How biaxial strain in the (0001) plane controls the volume per atom of TiAl2CoNi2 (P3m1)

Calculations in GPAW 26.7.0 with PBE are used here. They should find the biaxial strain in the (0001) plane at which TiAl2CoNi2 (P3m1) reaches a volume per atom of 12.653 Å³, within 0.030 Å³. The choice of settings is fixed. Calculations can be done at 0, +1, +2 and +3 %, and at no other values.

The search begins at 0 %, with a result of 12.466 Å³. Here the result is too low. It is known that stretching a crystal usually gives it more volume. Following this, we try +1 %. It yields 12.645 Å³. This is within the tolerance. The search ends.